Matching a target lattice parameter a within crystals of space group I-42d that contain tellurium

Which of 10 crystals of space group I-42d that contain tellurium has a lattice parameter a of 6.29 Å, within 0.01 Å? The lattice parameter a is calculated with PET-OMat-S in UPET, one candidate at a time. The search is guided by the mean atomic mass, which is known for all candidates:

| candidate | mean atomic mass (u) |
|---|---|
| ZnCdTe2 | 108.25 |
| AgInTe2 | 119.47 |
| MgZnTe2 | 86.22 |
| MgHgTe2 | 120.02 |
| Sc2GeTe | 72.54 |
| Mg2TeSe | 63.80 |
| MgCdTe2 | 97.98 |
| MnCdTe2 | 105.64 |
| Ga2SnTe | 96.44 |
| LiInTe2 | 94.24 |

Among crystals of space group I-42d that contain tellurium, earlier results show a common trend: the higher the mean atomic mass, the larger the lattice parameter a, in most cases. This trend directs the search.

We start with MnCdTe2, which gives 6.48 Å.

The value is too high. Moving to a lower mean atomic mass, we calculate Sc2GeTe, whose mean atomic mass is 72.54 u, and obtain 6.29 Å.

The search ends here after two runs: this crystal meets the target.